This search finds the pressure for which GaAl3N4 (P-43m) reaches a band gap of 4.86 eV, with a tolerance of 0.01 eV. Runs use G0W0@PBE in VASP. All structures had been relaxed with PBEsol before these calculations. The available settings are limited to 0, 4, 8, 12 and 16 GPa. No other values can be run.

Run 1 is at 0 GPa: 4.75 eV. The opening run at the end of the available range fell short of the target. With one side excluded, 8 GPa is tried next. It gives 4.82 eV. The last two runs, joined by a straight line, meet the target at roughly 12.6 GPa. The next run is at 12 GPa: 4.86 eV. That meets the target within the tolerance. The search stops here after three runs.